For AlSb (wurtzite), the minimum direct gap depends on biaxial strain in the (0001) plane. Which value gives 0.909 eV, within 0.040 eV? r2SCAN+D3(BJ) calculations in GPAW decide. Each crystal structure was first relaxed with PBE, then used in these calculations. The choice of settings is fixed. Calculations can be done at -2.4, -1.2, 0, +1.2 and +2.4 %, and at no other values.

First try: -1.2 %. This gives 1.513 eV. That is too high. One run does not show which way to go. So a second run follows at 0 %. It gives 1.328 eV. The linear estimate from the last two runs is +2.7 %. Nearest to that is +2.4 %, which gives 0.896 eV. The result matches 0.909 eV within the tolerance. We stop here.